Sought is a crystal among 12 crystals of space group P6_3/mmc whose mean nearest-neighbour distance lies within 0.030 Å of 2.080 Å. Calculations use rev-vdW-DF2 in VASP 6.6.1, one candidate after another.

For all candidates, the mean atomic mass is given below:

| candidate | mean atomic mass (u) |
|---|---|
| PdTe2 | 120.5 |
| VS2 | 38.4 |
| Pd2Si | 80.3 |
| MnTe2 | 103.4 |
| CrSe2 | 70.0 |
| SnC | 65.4 |
| InAu2 | 169.6 |
| GaS | 50.9 |
| WMoN2 | 77.0 |
| MoSe2 | 84.6 |
| WSe2 | 113.9 |
| BiF5 | 50.7 |

Since earlier results for crystals of space group P6_3/mmc mostly pair a higher mean atomic mass with a larger mean nearest-neighbour distance, this trend directs the search.

1. The first candidate is InAu2, with a mean nearest-neighbour distance of 2.811 Å.
2. The result lies above the target, so SnC, whose mean atomic mass is lower at 65.4 u, is tried. It gives 2.074 Å.

Match found. The search is complete after two runs.